# Searching crystals of space group P4/mmm that contain oxygen for a chosen Young's modulus

Which of 10 crystals of space group P4/mmm that contain oxygen has a Young's modulus of 158.03 GPa, within 6.00 GPa? The Young's modulus is calculated with MACE-MPA-0 in MACE 0.3.16, one candidate at a time. Known values of the volume per atom, from earlier calculations, are listed for each candidate below.

```
candidate  volume per atom (Å³)
ZrPbSeO2                 19.756
CsLiNb2O6                13.582
TaAlPb2O6                12.707
RbLaRu2O6                12.895
La2VAlO6                 11.732
Mg2ZrHfO6                13.778
SrZrTeO2                 21.499
KLaTi2O6                 12.205
Pt2SeO                   15.506
MgTiAl2O6                 9.554
```

Earlier results for crystals of space group P4/mmm that contain oxygen show that those with a larger volume per atom mostly have a lower Young's modulus. This guides the choice of the next candidate. The first calculation, for MgTiAl2O6, gives 285.38 GPa. That is too high, so the next candidate has a larger volume per atom: Pt2SeO, with 15.506 Å³. It gives 41.87 GPa. A linear estimate through the last two points gives a volume per atom of about 12.667 Å³. The nearest candidate still untried is TaAlPb2O6, at 12.707 Å³, and it gives 242.49 GPa. By a linear estimate from the last two results, the target lies near a volume per atom of 13.885 Å³. The closest candidate left is Mg2ZrHfO6 (13.778 Å³). It gives 153.04 GPa. The result meets the target value 158.03 GPa. This crystal is the one sought, found after four runs.